I looked for one of 11 crystals of space group P6_3/mmc with a density of states near the Fermi level of 0.34 states/eV per atom within 0.01 states/eV per atom, calculating the candidates one by one with PBE+D3(BJ) in CP2K.

The table below gives the volume per atom for each candidate, taken from earlier calculations.

```
candidate	volume per atom (Å³)
NaSb	35.891
BaSn3	31.788
CuAgN	12.797
Na2InSn	28.486
Li3Ag	15.556
HgBiO2	20.089
SrSnSe3	28.107
ZnAgN	13.463
Na2AgSn	25.277
SrSnTe3	33.682
LaBr2	32.835
```

I chose candidates with one trend in mind: in earlier results for crystals of space group P6_3/mmc, those with a larger volume per atom tend to have a higher density of states near the Fermi level.

1. The search began with HgBiO2, giving 0.58 states/eV per atom.
2. Too high, so I moved to a crystal with a smaller volume per atom, namely ZnAgN (13.463 Å³), which gave 0.11 states/eV per atom.
3. A linear estimate from the last two points suggests a volume per atom of roughly 16.706 Å³. The closest remaining candidate is Li3Ag at 15.556 Å³, which gave 0.34 states/eV per atom.

So this is the crystal in question, and the search ended after three runs.